### Finding a wanted effective electron mass among crystals that contain yttrium

Which of 9 crystals that contain yttrium has an effective electron mass of 0.123 mₑ, within 0.020 mₑ? I calculate the effective electron mass with PBEsol in VASP, one candidate at a time. The table shows the band gap of the candidates, taken from earlier calculations.

| candidate | band gap (eV) |
|---|---|
| Y2Sc2InN5 (C2/m) | 0.689 |
| LuYAl2O6 (I-42m) | 3.747 |
| Y2GaIn3N6 (Cm) | 0.825 |
| Y3AlGa3InN8 (C222) | 1.707 |
| CsRbYTlCl6 (F-43m) | 3.872 |
| KYMgH6 (P3m1) | 1.722 |
| YIn4N5 (I4/m) | 0.576 |
| YBiSbBrO4 (I4/mmm) | 0.811 |
| YScBi2O6 (R3) | 2.436 |

Among crystals that contain yttrium, a larger band gap mostly goes with a larger effective electron mass, as earlier results show. This tells me which candidate to try.

1. I begin the search with KYMgH6 and obtain an effective electron mass of 0.542 mₑ.
2. Since the value is too high, I choose a crystal with a smaller band gap, namely YIn4N5 at 0.576 eV. Its result is 0.111 mₑ.

This is the crystal I was looking for, so the search ends here.